The volume per atom of Zn2SiSnO6 (R3) is to be brought to 10.286 Å³, within 0.040 Å³. The required biaxial strain in the (0001) plane is found by runs with rigid-ion Morse, done in LAMMPS 22 Jul 2025. Available settings: -2.4, -1.2, 0, +1.2 and +2.4 %. No other settings can be run.

The first run is made at −2.4 %. It gives 9.782 Å³. The present value is too low. The side to search is set by a known relation: stretching a crystal usually gives it more volume. Accordingly −1.2 % is used. It yields 9.950 Å³. The last two runs are joined by a straight line. It meets the target at about +1.2 %. At +1.2 %, the nearest setting, 10.309 Å³ is found. This is within the tolerance, and the search ends.